Calculations with r2SCAN, carried out in GPAW, were used to determine the pressure at which the minimum direct gap of HfSi2GeO8 (P3m1) equals 5.010 eV within 0.009 eV. Calculations are available only at the following settings: 0, 1.5, 3 and 4.5 GPa.

The search begins at 0 GPa, where the result is 4.825 eV.

A value that is too low at the outermost setting leaves only one direction open. This was the outcome of the first run, and the search continued with 1.5 GPa, which gave 4.904 eV.

A straight line through the last two runs reaches the target at about 3.5 GPa. The nearest available setting is 3 GPa, which gives 4.966 eV.

From the last two points, a linear estimate puts the target at roughly 4.1 GPa. The nearest setting is 4.5 GPa, where the result is 5.013 eV.

The result is close enough to 5.010 eV, so no further runs are needed. The search took four runs.